# Which of the crystals of space group R-3m has the wanted band gap

The question is which of these 11 crystals of space group R-3m has a band gap of 2.83 eV, within 0.20 eV. The band gap is calculated with PBE0 in VASP 6.6.1, one candidate at a time. All geometries come from an earlier relaxation with PBEsol.

For each candidate the mean atomic mass is already available, as listed here.

| candidate | mean atomic mass (u) |
|---|---|
| Ba3Zr2Nb2O12 | 51 |
| LaCuO2 | 59 |
| Li5BrCl4 | 26 |
| CdPb3S4 | 108 |
| Mg3ZnO4 | 25 |
| MgZnSe2 | 62 |
| Ca3Ta4SnO14 | 54 |
| CaTa4Sn3O14 | 61 |
| NaCoO2 | 28 |
| ScInN2 | 47 |
| K5CuSb2 | 63 |

In earlier results for crystals of space group R-3m, the mean atomic mass and the band gap mostly move in opposite directions. A higher mean atomic mass therefore points to a smaller band gap, and that guides the choice.

1. First up is NaCoO2. Its band gap comes out at 4.82 eV.
2. That is too high, so the next pick has a higher mean atomic mass: Ca3Ta4SnO14, with 54 u. It gives 2.89 eV.

That is within the tolerance, so this crystal is the one being looked for.